Among 9 crystals that contain tellurium, a crystal is sought whose minimum optical phonon frequency equals 55.0 cm⁻¹ to within 2.0 cm⁻¹. Candidates are calculated one after the other with PBE+D3 in VASP.

For all candidates, the mean atomic mass is available beforehand. The values are as follows.

```json
[
  {"candidate": "CdHgTeSe", "structure": "Pmm2", "mean atomic mass (u)": 129.89},
  {"candidate": "Zn2TeS", "structure": "P-4m2", "mean atomic mass (u)": 72.60},
  {"candidate": "Cd2TeS", "structure": "P-4m2", "mean atomic mass (u)": 96.12},
  {"candidate": "MgHgTeSe", "structure": "Pmm2", "mean atomic mass (u)": 107.87},
  {"candidate": "Hg2TeS", "structure": "P-4m2", "mean atomic mass (u)": 140.21},
  {"candidate": "Cd2TeSe", "structure": "P3m1", "mean atomic mass (u)": 107.85},
  {"candidate": "LiSbTe2", "structure": "R-3m", "mean atomic mass (u)": 95.97},
  {"candidate": "ZnHgTeSe", "structure": "Pmm2", "mean atomic mass (u)": 118.14},
  {"candidate": "MgTe", "structure": "wurtzite", "mean atomic mass (u)": 75.95}
]
```

Within crystals that contain tellurium, earlier results show a lower minimum optical phonon frequency mostly accompanying a higher mean atomic mass, which guides the selection.

The first candidate is MgHgTeSe, whose minimum optical phonon frequency comes out as 22.9 cm⁻¹. This is too low, so a crystal with a lower mean atomic mass is taken next: Zn2TeS, whose mean atomic mass is 72.60 u. It gives 71.3 cm⁻¹. Since the value is too high, a candidate with a higher mean atomic mass follows, namely LiSbTe2 with 95.97 u. The calculation gives 55.1 cm⁻¹. Having reached the target after three runs, the search ends with this crystal.